This entry seeks a crystal with an ionisation energy of 5.94 eV, within 0.20 eV, among 15 films with (110) faces. Each candidate is calculated in turn with HSEsol, using VASP 6.6.1. The calculations start from structures relaxed beforehand with r2SCAN. Earlier calculations give the band gap of every candidate, as set out in the following table.

```
candidate        crystal structure             film  band gap (eV)
CdSiBi2(110)                 I-42d           11.5 Å            0.5
PbO2(110)                   rutile            7.1 Å            1.3
Ta2O5(110)                    C2/c            9.1 Å            4.4
HfSi2C3(110)                Cmc2_1           14.9 Å            1.0
Ga2GeS(110)                  I-42d           15.8 Å            1.5
InCuSe2(110)                 I-42d            4.1 Å            2.2
GaCuS2(110)                  I-42d            7.5 Å            2.6
ZnSnSb2(110)                 I-42d            4.4 Å            1.0
MgSiAs2(110)                 I-42d            6.3 Å            1.0
InAgSe2(110)                 I-42d            8.6 Å            1.9
AlAs(110)              zinc blende           14.1 Å            1.5
SiGe(110)              zinc blende  5.9 Å, H-capped            2.1
Hf2InPt2Sb(110)              I-42d            4.5 Å            0.3
BiVO4(110)                I4_1/amd           10.3 Å            3.7
CuI(110)               zinc blende           19.0 Å            2.7
```

For films with (110) faces, earlier calculations indicate that the ionisation energy is mostly higher where the band gap is larger. The selection of candidates follows this trend. The search begins with GaCuS2(110), which gives 6.21 eV. The value lies above the target, so InCuSe2(110), whose band gap of 2.2 eV is smaller, is calculated next, giving 6.02 eV. This crystal meets the target within the tolerance and is the one sought, found after two runs.